At what strain along the line at right angles to a shortest lattice vector under uniaxial stress does the ionisation energy of GeS2 (single layer) come to 5.565 eV, within 0.006 eV? This is answered by calculations with WC, carried out in Quantum ESPRESSO. Structural relaxation was done beforehand with PBEsol, and the values here were calculated on those structures. Calculations exist at -1.5, 0, +1.5 and +3 %. Settings in between were not run.

The first setting tried is -1.5 %, and the result is 5.413 eV. The first run used a setting at one end of the available range, and its value came out too low. Only settings on one side of it remain, so the next run uses +1.5 %. It gives 5.568 eV.

That lies close enough to the target of 5.565 eV, so no further runs are needed. Interpolated between the runs, the point where the value is exactly 5.565 eV lies at about +1.44 %.